Target: an elastic constant C12 of 212.3 GPa, within 6.0 GPa, among 13 crystals of space group I4/mmm that contain oxygen. Candidates are calculated sequentially with SevenNet-l3i5 in SevenNet. The candidates and their volume per atom, as found in earlier calculations, are as follows.

\begin{tabular}{lr}
\hline
candidate & volume per atom (Å³) \\
\hline
Mg4Sb2O & 19.47 \\
K2Na2I2O & 32.39 \\
TiSn2N2O & 13.75 \\
Na2CuO2 & 14.46 \\
Sr2Ti2P2OF2 & 17.44 \\
Hf2TiN2O & 11.09 \\
Sr2AgO4 & 15.16 \\
Y2AuO4 & 14.01 \\
Ca5Se4O & 24.43 \\
La2CoO4 & 13.89 \\
Sr4Sb2O & 31.10 \\
La2ScO2 & 27.75 \\
Mg4CdO5 & 10.66 \\
\hline
\end{tabular}

Among crystals of space group I4/mmm that contain oxygen, a larger volume per atom has mostly gone with a lower elastic constant C12 in earlier results. The search uses this to decide which candidate to try. The search starts with Sr4Sb2O. Its elastic constant C12 comes out at 26.5 GPa. Too low. The next choice is Hf2TiN2O, whose volume per atom of 11.09 Å³ is smaller, and it yields 209.6 GPa. This is the crystal the search was looking for, so it ends here.